For La2ScFeO6 (R-3), which pressure gives a density of 6.67 g/cm³? A result within 0.04 g/cm³ counts. We find out with PET-OMat-S in UPET 0.3.1. The calculations can be done at 0, 5, 10 and 20 GPa. No other settings are available.

We start at 0 GPa. The result is 6.18 g/cm³. The last value was too low. Since pressure raises the density, the right move is toward 5 GPa. The result there is 6.49 g/cm³. Draw a straight line through the last two results. It hits the target near 7.9 GPa. We run at 10 GPa, the closest setting we have, and get 6.67 g/cm³. Target met: 10 GPa gives 6.67 g/cm³. In total we made three runs.